Goal: find among 13 crystals that contain iridium a crystal whose formation energy is −1.607 eV/atom, within 0.070 eV/atom. Each candidate was calculated separately with PBE in CP2K.

For each candidate, the mean atomic mass was known beforehand:

| candidate | structure | mean atomic mass (u) |
|---|---|---|
| Ni2Pt2IrSi4 | P3m1 | 90.2 |
| CaIrO3 | I4/mcm | 56.1 |
| IrMo | Pmma | 144.1 |
| IrAs2 | P2_1/c | 114.0 |
| Ir3Te5Se | Cm | 143.7 |
| Co2PdIrSi8 | P4/mmm | 53.4 |
| PdIr | WC type | 149.3 |
| Ti3IrSi4 | Pm | 56.0 |
| Al4Rh3Ir | Im-3m | 76.1 |
| Al4CuIr | Cmmm | 60.6 |
| LiGaIr4O8 | F-43m | 69.5 |
| VIrO4 | P-42_1m | 51.2 |
| NiCu2Ir | Cm | 94.5 |

We used a trend from earlier results for crystals that contain iridium: those with a higher mean atomic mass mostly have a higher formation energy.

The first candidate was Co2PdIrSi8, and its formation energy came out as −0.354 eV/atom. This was too high, so a crystal with a lower mean atomic mass came next: VIrO4, whose mean atomic mass is 51.2 u. It gave −1.568 eV/atom. So this was the crystal in question, found after two runs.